Using PBEsol in the unnamed code, we search for the biaxial strain in the (0001) plane at which CdHg4S5 (R3m) has a mean nearest-neighbour distance of 2.5381 Å, to within 0.0010 Å. Calculations are available only at -2.4, -1.6, -0.8 and 0 %.

At -0.8 %, the first calculation yields 2.5300 Å. It is known that stretching a crystal usually moves its atoms apart. As the result was too low, the search moved to 0 % and obtained 2.5381 Å. This value falls within the tolerance, and no further runs are needed.